Search for a target surface energy among films with (10-10) faces

Using PET-OMat-S in UPET, the surface energy is calculated for candidates from a set of 11 films with (10-10) faces, one after another, until one reaches 1.917 J/m² within 0.060 J/m².

The table below lists the mean nearest-neighbour distance of each candidate, taken from earlier calculations.

```json
[
  {"candidate": "ThInNi(10-10)", "crystal structure": "P-62m", "film": "18.8 Å", "mean nearest-neighbour distance (Å)": 2.821},
  {"candidate": "AgPtBi2(10-10)", "crystal structure": "P-3m1", "film": "7.7 Å", "mean nearest-neighbour distance (Å)": 2.820},
  {"candidate": "Ta5NbN6(10-10)", "crystal structure": "P-62m", "film": "9.0 Å", "mean nearest-neighbour distance (Å)": 2.046},
  {"candidate": "TaN(10-10)", "crystal structure": "P-62m", "film": "12.0 Å", "mean nearest-neighbour distance (Å)": 2.085},
  {"candidate": "Ta2GaC(10-10)", "crystal structure": "P6_3/mmc", "film": "5.4 Å", "mean nearest-neighbour distance (Å)": 2.278},
  {"candidate": "ZrTi2(10-10)", "crystal structure": "P6/mmm", "film": "12.1 Å", "mean nearest-neighbour distance (Å)": 2.772},
  {"candidate": "TaCo2(10-10)", "crystal structure": "P6_3/mmc", "film": "12.4 Å", "mean nearest-neighbour distance (Å)": 2.462},
  {"candidate": "ZrMn2(10-10)", "crystal structure": "P6_3/mmc", "film": "4.2 Å", "mean nearest-neighbour distance (Å)": 2.481},
  {"candidate": "Sc2AlN3(10-10)", "crystal structure": "P-3m1", "film": "5.4 Å", "mean nearest-neighbour distance (Å)": 1.943},
  {"candidate": "Hf2S(10-10)", "crystal structure": "P6_3/mmc", "film": "11.7 Å", "mean nearest-neighbour distance (Å)": 2.583},
  {"candidate": "Co2NiSi6(10-10)", "crystal structure": "P-3m1", "film": "13.1 Å", "mean nearest-neighbour distance (Å)": 2.298}
]
```

For films with (10-10) faces, earlier results show a general trend: where the mean nearest-neighbour distance is larger, the surface energy is mostly lower. This trend guides the choice.

Starting with TaN(10-10), the search obtains a surface energy of 2.117 J/m². This is too high, so the next candidate should have a larger mean nearest-neighbour distance: Ta2GaC(10-10), with 2.278 Å. It gives 2.475 J/m². With Ta2GaC(10-10), the result moves away from the target rather than toward it. The mean nearest-neighbour distance is evidently not all that counts, and further candidates are needed. Because the last result is too high, the search moves to a crystal with a larger mean nearest-neighbour distance, namely ZrMn2(10-10) (2.481 Å). The result is 2.100 J/m². From the last two results, a linear estimate puts the target at a mean nearest-neighbour distance of about 2.580 Å. The best match among the remaining candidates is Hf2S(10-10), with 2.583 Å. It gives 1.857 J/m². Since this result is within the tolerance of the target value, the search among the candidates is complete.